Using the pressure to reach a target volume per atom for ScAuH2F2 (R3m)

The task: find the pressure at which ScAuH2F2 (R3m) has a volume per atom of 12.2 Å³, give or take 0.1 Å³. Calculations with PBE+D3(BJ), run in VASP 6.6.1, will answer it. In this tutorial, the only settings we can run are 0, 1.5, 3 and 4.5 GPa.

Our first try is at 0 GPa, and it gives 13.5 Å³.
So far the value is too high. Since pressure lowers the volume per atom, the next setting should lie on the side this points to, so we try 1.5 GPa. It gives 13.0 Å³.
Using a straight line through the two latest results, the estimate is about 3.9 GPa. The closest setting we can use is 4.5 GPa, and it yields 12.2 Å³.
Since this lies within the tolerance, no further runs are needed.